Locating a target volume per atom for AlIn3B2N6 (Cm) by scanning the pressure

Using SevenNet at the SevenNet-l3i5 level, we search for the pressure that brings the volume per atom of AlIn3B2N6 (Cm) to 11.29 Å³ within 0.04 Å³. The accessible settings are limited to 0, 2.5, 5 and 10 GPa.

Initially, at 0 GPa, the value is 11.39 Å³. Physical reasoning sets the next step: pressure lowers the volume per atom. As the value is too high, the search continues at 5 GPa and obtains 11.04 Å³.

A straight line through the last two runs reaches the target near 1.4 GPa. The nearest available setting, 2.5 GPa, gives 11.21 Å³. Although the target of 11.29 Å³ falls between the results for 0 GPa and 2.5 GPa, neither neighbouring setting is within the tolerance. The nearest result, 11.21 Å³, comes from 2.5 GPa. Interpolating linearly gives an estimate of about 1.4 GPa.